The target is an effective electron mass of 0.29 mₑ for Al3In3As2P4 (Cm), with a tolerance of 0.01 mₑ. We vary the biaxial strain in the (010) plane and compute each setting with PBEsol in GPAW 26.7.0. We restrict the calculations to the settings -0.8, 0, +0.8 and +1.6 %, since the setup admits no others.

The first run, at 0 %, gives 0.14 mₑ. This is too low, and one run does not show which way to go, so we make a second run at +0.8 %. It gives 0.11 mₑ. Since the last step worsens the result, we cross to -0.8 % and find 0.29 mₑ. That meets the tolerance, so no further run is needed.

Below we list the runs described so far, one row per run, in order of execution.

| strain (%) | electron mass (mₑ) |
|---|---|
| 0 | 0.14 |
| 0.8 | 0.11 |
| -0.8 | 0.29 |